**Matching a band gap within crystals of four elements**

Target: a band gap of 5.5 eV ± 0.2 eV, among 11 crystals of four elements. Each band gap is calculated individually with HSE06@PBE in GPAW. The crystal structures were relaxed beforehand with PBE.

The mean atomic mass is available for each candidate beforehand:

| candidate | structure | mean atomic mass (u) |
|---|---|---|
| Rb2Mg2BiSb | P4mm | 91.71 |
| BaZr2SnO6 | P4/mmm | 53.45 |
| ZrZnB2O6 | R-3 | 27.42 |
| Al7Sb2As2P3 | P1 | 48.23 |
| ZrHf2SnSe8 | P1 | 99.89 |
| BaSn2PbO6 | Pmm2 | 67.79 |
| Al2GaP3O12 | C2 | 22.70 |
| Cs2RbInF6 | Fm-3m | 58.01 |
| BaPbAsBr | Pmm2 | 124.84 |
| ZnCdPb3Se5 | Cm | 119.42 |
| Cd12Te2Se9S | Cm | 97.79 |

Among crystals of four elements, a higher mean atomic mass has mostly gone with a smaller band gap in earlier results. The search uses this to pick candidates. We start with Rb2Mg2BiSb. Its band gap comes out as 1.2 eV. Too low. The next candidate, ZrZnB2O6, has a lower mean atomic mass of 27.42 u and gives 6.2 eV. From a linear estimate, the target lies at a mean atomic mass of about 36.42 u. Among the candidates left, Al7Sb2As2P3 is closest with 48.23 u, giving 1.9 eV. Status: no hit. The results collected so far and the search rule narrow the mean atomic mass of the wanted crystal to between 27.42 u and 48.23 u. None of the candidates not yet run lies inside this window. The closest value was 6.2 eV, for ZrZnB2O6.